## Screening of crystals that contain boron for a given mean nearest-neighbour distance

Calculations with GFN1-xTB in tblite 0.8.0 were used to find which of 8 crystals that contain boron has a mean nearest-neighbour distance of 2.353 Å, within 0.020 Å. We calculated one candidate at a time.

The mean atomic mass of each candidate is already known and is listed below.

<table>
<tr><th>candidate</th><th>structure</th><th>mean atomic mass (u)</th></tr>
<tr><td>B4P3N</td><td>P6_3mc</td><td>19</td></tr>
<tr><td>AlB5P6</td><td>Cm</td><td>22</td></tr>
<tr><td>GaB3As2N2</td><td>P3m1</td><td>35</td></tr>
<tr><td>B2AsP</td><td>Pm</td><td>32</td></tr>
<tr><td>B5As2P3</td><td>R3m</td><td>30</td></tr>
<tr><td>InB3P4</td><td>P-43m</td><td>34</td></tr>
<tr><td>Al2Ga2BP5</td><td>R3m</td><td>36</td></tr>
<tr><td>In5B2As3P4</td><td>R3m</td><td>67</td></tr>
</table>

For crystals that contain boron, earlier results indicate that the mean nearest-neighbour distance is mostly larger where the mean atomic mass is higher. The choice of candidates follows this trend. InB3P4 was calculated first and gave a mean nearest-neighbour distance of 2.132 Å. The value was too low. The next candidate, Al2Ga2BP5, has a higher mean atomic mass of 36 u, and it gave 2.294 Å. Since the value was below the target, we chose a crystal with a higher mean atomic mass. The choice was In5B2As3P4, at 67 u, which gave 2.360 Å. It is therefore the crystal that was looked for. The search required three runs.